At which pressure does the mean nearest-neighbour distance of Cs2AgBiBr6 (Fm-3m) hit 2.95 Å, within 0.01 Å? We find out by running MACE-MPA-0 calculations in MACE. The settings available for runs are 0, 1, 2 and 4 GPa, and only those.

The first run, at 0 GPa, gives 3.12 Å. So far the result is too high. We know that pressure usually brings the atoms closer together, so that points to 2 GPa as the next setting. It gives 3.02 Å. From the last two runs, a linear estimate lands at about 3.4 GPa. The closest setting we can use is 4 GPa. Result: 2.95 Å. The search ends here, since this is within the tolerance. Total: three runs.